The objective was a density of 8.04 g/cm³ (tolerance 0.05 g/cm³) for In2NiSn (P3m1), adjusted through the pressure. Runs were done in MACE 0.3.16 with MACE-MPA-0. The available runs covered 0, 2, 4 and 8 GPa, and nothing in between or beyond.

A first calculation at 0 GPa returned 7.49 g/cm³.

The last result was too low. The next setting, 2 GPa, was chosen on the side indicated by the fact that pressure raises the density. It gave 7.78 g/cm³.

By linear estimate from the two latest runs, the target lay near 3.8 GPa. The next run used 4 GPa and gave 8.03 g/cm³.

This satisfied the target value, 8.04 g/cm³, within the tolerance. The search was stopped after three runs.